The goal is an ionisation energy of 5.97 eV, within 0.10 eV. The candidates are 12 films with (001) faces. We compute them one by one using HSE06@PBE in GPAW. The geometries were fixed in advance. They had been relaxed with r2SCAN. Here is the band gap of each candidate. We know these from earlier calculations.

| candidate | crystal structure | film | band gap (eV) |
|---|---|---|---|
| AlAs(001) | Pa-3 | 13.9 Å | 1.734 |
| CaI2(001) | Pnnm | 4.5 Å | 5.180 |
| Li4PH(001) | I4_1/a | 12.1 Å | 2.061 |
| Al2Ga2GeO8(001) | C2/m | 22.9 Å | 3.371 |
| CsBaI3(001) | Pnma | 10.1 Å | 4.664 |
| PbSe(001) | rock salt | 15.5 Å | 1.086 |
| NaAgCl2(001) | – | 11 Å, Na at the surface | 3.244 |
| InI(001) | Cmcm | 7.0 Å | 2.517 |
| SiGe2(001) | C2/c | 6.5 Å, H-capped | 1.821 |
| SrWO4(001) | I4_1/a | 5.9 Å | 6.343 |
| Al4GeO8(001) | C2/m | 15.1 Å | 3.945 |
| BaMoS4(001) | I4_1/a | 8.1 Å | 2.397 |

Earlier results give us a hint for films with (001) faces. Those with a larger band gap mostly have a higher ionisation energy as well. We let this guide the choice. Take CsBaI3(001) first. It gives 6.18 eV. That is too high. So we want a crystal whose band gap is smaller. We take Al4GeO8(001), with a band gap of 3.945 eV. It gives 7.89 eV. With Al4GeO8(001), we got further from the target. The rule of thumb did not hold here. The band gap clearly is not the whole story. Being too high, this calls for a candidate with a band gap that is smaller. SiGe2(001), at 1.821 eV, gives 5.02 eV. Use the last two results for a linear estimate. It gives a band gap near 2.524 eV. The best match left is InI(001), at 2.517 eV, which gives 5.69 eV. We fell short. So we pick NaAgCl2(001), which has a larger band gap of 3.244 eV. The result is 5.94 eV. This meets 5.97 eV within the tolerance. So the search has found its crystal.